For Si3C (R3m), we seek the thickness of a film with (11-20) faces at which the surface energy comes to 0.97 J/m² within 0.01 J/m², using PBEsol calculations in VASP 6.6.1. Calculations are available only at 4.9, 6.6, 8.2 and 9.9 Å, so the answer must be chosen from these settings.

A first calculation at 8.2 Å yields 1.03 J/m². The result lies above the target, but one run cannot tell which way the setting should move. A run at 9.9 Å gives 0.97 J/m². With this result inside the tolerance, the search stops.